### Setting the Drude plasma energy of Ti (hcp) by adjusting the pressure

Here the goal is a Drude plasma energy of 3.959 eV for Ti (hcp), within 0.010 eV, and the setting to vary is pressure. All runs use PBEsol in VASP 6.6.1. Keep in mind that calculations could only be done for 0, 3, 6, 9 and 12 GPa.

I began at 6 GPa and got 4.112 eV. To see which way to go from a value that is too high, a second run at 9 GPa is needed. It gives 4.182 eV. A straight line through the last two runs reaches the target at about −0.6 GPa. The nearest available setting is 0 GPa, which gives 3.965 eV. That meets the target: 0 GPa gives 3.965 eV, after three runs.